## Identification of a crystal with a given band gap among crystals that contain aluminium

One of 15 crystals that contain aluminium is to be identified whose band gap comes to 0.86 eV, within 0.20 eV. The candidates are calculated in turn with AM05 in SIESTA 5.4.2. All calculations use structures relaxed beforehand with PBE. The table below gives the known mean atomic mass of every candidate.

| candidate | structure | mean atomic mass (u) |
|---|---|---|
| AlNiCu | Imm2 | 49.74 |
| AlGaAsN | P3m1 | 46.41 |
| Hf8Al3Ga | P422 | 131.55 |
| Al4GaSb5 | I-4 | 78.65 |
| Ti3AlC | Pm-3m | 36.52 |
| TiAl2Co2W | Imm2 | 67.26 |
| AlGaBN3 | P3m1 | 24.92 |
| AlGa2In2N5 | C222_1 | 46.61 |
| LuScAl2O6 | P-3m1 | 36.99 |
| AlGa2In3N6 | Cm | 49.58 |
| GaAlN2 | P3m1 | 31.18 |
| LaScAl2O6 | I-42m | 33.38 |
| LaLuAl2O6 | I-42m | 46.38 |
| AlW3Mo2N6 | Cm | 71.20 |
| Al5Cu5Ru2 | R3 | 54.56 |

In earlier results for crystals that contain aluminium, the mean atomic mass and the band gap mostly move in opposite directions, a higher mean atomic mass corresponding to a smaller band gap. This trend directs the search.

1. The first candidate is Al5Cu5Ru2, whose band gap comes out as 0.00 eV.
2. This is too low, so a crystal with a lower mean atomic mass is taken next: LuScAl2O6, with a mean atomic mass of 36.99 u. It gives 3.76 eV.
3. The last two results, connected by a straight line, point to a mean atomic mass of about 50.54 u. The next candidate is therefore AlNiCu, whose mean atomic mass of 49.74 u is closest. Its result is 0.00 eV.
4. By a linear estimate, the target corresponds to a mean atomic mass of about 46.82 u. The candidate nearest to this, AlGa2In2N5 at 46.61 u, yields 0.76 eV.

The target is met by AlGa2In2N5, whose result is 0.76 eV. In all, four runs were required.